The task is to find, among 11 crystals of space group Pm-3m, one whose mean nearest-neighbour distance is 2.68 Å within 0.04 Å. Candidates are calculated one by one with PBE, using VASP. The table below lists the mean atomic mass of each candidate, which is already known.

```
candidate  mean atomic mass (u)
BaCd3Se4                     99
Sc4C3N                       29
ZrRu3C                       81
La3GaBr3                    104
Ta4C                        147
Sr3PbO                       97
LaRh3B                       92
ZnNi3N                       51
Lu3InN                      131
AlCo3C                       43
AlFe3B                       41
```

In the search that follows, one guide is the trend seen earlier for crystals of space group Pm-3m: where the mean atomic mass is higher, the mean nearest-neighbour distance is mostly larger as well.

For BaCd3Se4, the first candidate, the calculation gives 3.04 Å.

Being too high, the value points to a lower mean atomic mass. Accordingly, ZnNi3N (51 u) is calculated next, giving 2.04 Å.

The linear estimate from the last two results is a mean atomic mass of about 82 u. Closest to this among those left is ZrRu3C at 81 u, giving 2.21 Å.

With the last value too low, Sr3PbO is taken next, as its mean atomic mass (97 u) is higher. The calculation yields 2.82 Å.

According to a straight line through the two most recent results, the target corresponds to a mean atomic mass of about 93 u. Of the crystals not yet calculated, LaRh3B, with 92 u, lies nearest, and it gives 2.32 Å.

In this case the search yields no crystal that meets the requirement. According to the calculations and the rule that directed the choice of candidates, the mean atomic mass sought lies between 92 u and 97 u. None of the untried crystals has a value there. The closest of the results, 2.82 Å, was obtained for Sr3PbO in the course of five runs.